The volume per atom of Si2GeSnO8 (Imm2) as a function of the strain along [010] under uniaxial stress

For Si2GeSnO8 (Imm2), the volume per atom depends on the strain along [010] under uniaxial stress. The aim is a volume per atom of 9.70 Å³, within 0.01 Å³. We calculate it with optB88-vdW in CP2K. Calculations are available only at the following settings: 0, +0.5, +1 and +1.5 %.

The first run, at 0 %, gives 9.62 Å³. So far the result is too low. It is known that stretching a crystal usually gives it more volume. The search therefore moves to +0.5 %. The value there is 9.66 Å³. Drawing a straight line through the last two points, we expect the target near +1.00 %. The run at +1 %, the nearest setting, gives 9.70 Å³. The target of 9.70 Å³ is thus met. The search required three runs.